Which of 12 crystals of 5 elements has an effective electron mass of 0.51 mₑ, within 0.02 mₑ? The effective electron mass is calculated with r2SCAN in GPAW 26.7.0, one candidate at a time.

From earlier calculations, the band gap is known for every candidate:

| candidate | structure | band gap (eV) |
|---|---|---|
| Mg2ZnCdSeS3 | Cm | 2.6 |
| Ga2AgAsSeS | C222_1 | 0.5 |
| Al2GaInSb2As2 | Fmm2 | 0.6 |
| CsSnIBrCl | P4/mmm | 0.4 |
| Y2ScAl8InN12 | Cm | 3.3 |
| BaCaZrHfO6 | F-43m | 4.0 |
| ZrHfSnPb3O9 | Pm | 3.2 |
| BaSrZrTiO6 | F-43m | 2.8 |
| CsKNaAlH6 | F-43m | 2.8 |
| BaSrZrHfO6 | P4/mmm | 3.9 |
| CsRbPdBr5F | Imm2 | 0.8 |
| KSrZrNbO6 | F-43m | 2.8 |

In earlier results for crystals of 5 elements, band gap and effective electron mass mostly rise together. A candidate with a larger band gap is therefore expected to have a larger effective electron mass. ZrHfSnPb3O9 comes first. Its effective electron mass is 0.38 mₑ. Too low. Next comes BaCaZrHfO6, with a larger band gap of 4.0 eV. Result: 0.51 mₑ. This is the crystal that was looked for, so the search ends.